The aim was to find, among 11 crystals that contain oxygen, a crystal with an elastic constant C13 of 118.7 GPa within 4.0 GPa. Calculations used PBE+D3 in SIESTA, one candidate after another.

For each candidate, the volume per atom is known from earlier calculations, as shown in the following table.

<table>
<tr><th>candidate</th><th>structure</th><th>volume per atom (Å³)</th></tr>
<tr><td>ZnO</td><td>wurtzite</td><td>12.3</td></tr>
<tr><td>LiAuO</td><td>I4/mmm</td><td>13.3</td></tr>
<tr><td>Zn3CdO4</td><td>P3m1</td><td>13.2</td></tr>
<tr><td>Ba2ZnHgO4</td><td>P4/mmm</td><td>18.9</td></tr>
<tr><td>Sb2IBrO2</td><td>P4mm</td><td>22.1</td></tr>
<tr><td>CdSnO3</td><td>R32</td><td>13.5</td></tr>
<tr><td>Bi2SeO2</td><td>R-3m</td><td>20.7</td></tr>
<tr><td>GeO2</td><td>P4_2/mnm</td><td>9.9</td></tr>
<tr><td>LiBiO3</td><td>R-3c</td><td>12.6</td></tr>
<tr><td>Bi2IBrO2</td><td>P4mm</td><td>23.3</td></tr>
<tr><td>SnO2</td><td>P4_2/mnm</td><td>12.8</td></tr>
</table>

Earlier results for crystals that contain oxygen show that those with a larger volume per atom mostly have a lower elastic constant C13. We used this to guide the choice.

We began with LiAuO, which gives 44.9 GPa. The value is too low. The next candidate, GeO2, has a smaller volume per atom of 9.9 Å³ and gives 133.1 GPa. To lower the result, we chose ZnO, whose volume per atom is larger (12.3 Å³). This gives 120.8 GPa. Its value matches 118.7 GPa within the tolerance, so this crystal is the one we looked for.